Aim: find the pressure at which TaNb2AsO10 (Pm) has an effective hole mass of 1.705 mₑ, within 0.008 mₑ, using r2SCAN in VASP 6.6.1. The only available settings are 0, 4, 8, 12 and 16 GPa.

At 0 GPa, the first run gives 1.721 mₑ. Because the first run already sits at the end of the available range and its result is too high, the search continues on the one remaining side with 8 GPa, which yields 1.622 mₑ. The results at 0 GPa and 8 GPa bracket the target. The next run, at 4 GPa, gives 1.681 mₑ. Between the neighbouring settings 0 GPa and 4 GPa the result crosses the target 1.705 mₑ, yet both miss the tolerance. 0 GPa is the closest, at 1.721 mₑ, and a straight line between the two results meets the target at roughly 1.6 GPa.